Finding the share of As replaced by P that gives ZnSnAs2 (I-42d) a target lattice parameter c

The task is to find the share of As replaced by P at which ZnSnAs2 (I-42d) has a lattice parameter c of 11.3946 Å, within 0.0200 Å. Calculations with MACE-MPA-0+D3(BJ) in MACE 0.3.16 provide the answer. For this task, you pick your runs from 0, 25, 50, 75 and 100 % and from nothing else.

The search begins at 50 %, which gives 11.4918 Å. This lies too high. To learn which way the value moves, a second run at 100 % follows, giving 11.2890 Å. A straight line through the last two runs reaches the target at about 74 %. The nearest available setting is 75 %, which gives 11.3925 Å. This lies within the tolerance, so the search stops.

The following table gathers the runs described above, in the order in which they ran.

| share replaced (%) | c (Å) |
|---|---|
| 50 | 11.4918 |
| 100 | 11.2890 |
| 75 | 11.3925 |